So, for ZnSnO2 (Imma): which pressure brings its volume per atom to 15.260 Å³, to within 0.100 Å³? We'll work it out with r2SCAN, using VASP 6.6.1. We can only run it at 0, 2, 4 and 6 GPa, so those are the settings to pick from.

We start at 0 GPa and get 17.260 Å³. So far the result is too high. The physics helps here: pressure lowers the volume per atom. Following that, we pick 4 GPa, which comes out at 15.309 Å³. That's within the tolerance of the target, so we can stop here.